# Search among crystals of space group P4/mmm that contain copper for a specified value of the maximum zone-centre phonon frequency without LO shift

Among 14 crystals of space group P4/mmm that contain copper, the one with a maximum zone-centre phonon frequency without LO shift of 188.3 cm⁻¹, within 9.0 cm⁻¹, is sought. The maximum zone-centre phonon frequency without LO shift is calculated for one candidate at a time with PET-MAD-S 1.6 in UPET. The table below summarizes the mean atomic mass of each candidate, which does not need to be calculated.

| candidate | mean atomic mass (u) |
|---|---|
| TiAl2Cu | 41.3 |
| InCuAu2 | 143.1 |
| Ti3Cu2W | 75.8 |
| GaCu | 66.6 |
| Na2CuBiF6 | 43.2 |
| InCu | 89.2 |
| K2CuBiF6 | 46.5 |
| NbCu2Pt | 103.8 |
| CuSn | 91.1 |
| TaAl6Cu | 50.8 |
| NaCuBr2 | 61.6 |
| TiCuRu2 | 78.4 |
| Cs2CuBiBr6 | 101.8 |
| LiCuH2 | 18.1 |

For crystals of space group P4/mmm that contain copper, a higher mean atomic mass has been found in earlier results to go mostly with a lower maximum zone-centre phonon frequency without LO shift, and the selection was guided accordingly.

1. The calculation for Na2CuBiF6, chosen as the first candidate, gives 377.6 cm⁻¹.
2. With the result above the target, GaCu is selected next for its higher mean atomic mass of 66.6 u. This yields 185.2 cm⁻¹.

As this value lies within the tolerance of the target, the search among the crystals was concluded with this candidate.